The task is to identify which of 12 films with (10-10) faces has a surface energy of 0.43 J/m², within 0.10 J/m². The surface energy is calculated for one candidate at a time with PET-OMat-S in UPET. For each candidate, the mean nearest-neighbour distance is already known from previous calculations and is listed below.

| candidate | crystal structure | film | mean nearest-neighbour distance (Å) |
|---|---|---|---|
| Zr2HfN3(10-10) | P-3m1 | 11.0 Å | 2.1792 |
| V2C(10-10) | CdI2 type | 7.5 Å | 1.9907 |
| Ta2NbN3(10-10) | P-62m | 9.0 Å | 2.0486 |
| AlSb(10-10) | wurtzite | 3.8 Å | 2.6473 |
| PdTe(10-10) | NiAs type | 3.6 Å | 2.7290 |
| HfAl2(10-10) | P6_3/mmc | 13.5 Å | 2.7388 |
| Zr2VN3(10-10) | P-3m1 | 5.4 Å | 2.0436 |
| AgPtBi2(10-10) | P-3m1 | 3.8 Å | 2.7958 |
| Ta2AlC(10-10) | P6_3/mmc | 5.3 Å | 2.2755 |
| TaCo2(10-10) | P6_3/mmc | 8.3 Å | 2.4460 |
| HfAlNi(10-10) | P-62m | 17.7 Å | 2.5419 |
| NbN(10-10) | NiAs type | 7.5 Å | 2.1711 |

Previous results for films with (10-10) faces suggest that a larger mean nearest-neighbour distance is mostly accompanied by a lower surface energy. The next candidate is chosen on this basis.

1. The initial candidate is Zr2VN3(10-10), which gives 2.06 J/m².
2. To lower the result, the next crystal has a larger mean nearest-neighbour distance: HfAlNi(10-10), at 2.5419 Å. Its calculation gives 2.09 J/m².
3. The result for HfAlNi(10-10) moved away from the target, contrary to the rule of thumb. This indicates that the mean nearest-neighbour distance is not the sole factor. The search continues. With the result too high, a candidate with a larger mean nearest-neighbour distance is selected, namely AgPtBi2(10-10) at 2.7958 Å. It yields 0.42 J/m².

This is the crystal in question, and no further candidates are examined.